Here it is shown how the strain along [0001] under uniaxial stress can be found at which the band gap of RbLuSe2 (R-3m) equals 1.95 eV to within 0.01 eV. Each run is a calculation with PW91 in ABINIT. The crystal structures used here had been relaxed beforehand with a different method, PBE. The choice of settings is limited, since a run can be set up only at -3, -1.5, 0, +1.5 and +3 %.

First, the calculation is run at -3 %, giving 2.00 eV. A value that is too high was found at the first setting, which lies at the edge of the available range. All remaining candidates are on one side of it. -1.5 % is therefore chosen, and the result is 1.98 eV. The target has not yet been reached, although the last step went the right way. A run further on, at 0 %, gives 1.95 eV. The result is close enough to the target, 1.95 eV, and no further runs are needed. In total, three runs were made.